To find the biaxial strain in the (11-20) plane for which the density of Zn2In2CdO6 (R3m) is 6.030 g/cm³ (within 0.009 g/cm³), I ran a series of SevenNet-l3i5 calculations in SevenNet. Only -1.6, -0.8, 0, +0.8 and +1.6 % can be used as settings.

At +0.8 %, the first calculation yields 6.075 g/cm³. At this point the result was too high. It is known that stretching a crystal usually lowers its density, so the next run used +1.6 % and gave 6.029 g/cm³. This falls within the tolerance, which ends the search after two runs. By interpolation between the runs, the value of exactly 6.030 g/cm³ corresponds to roughly +1.583 %.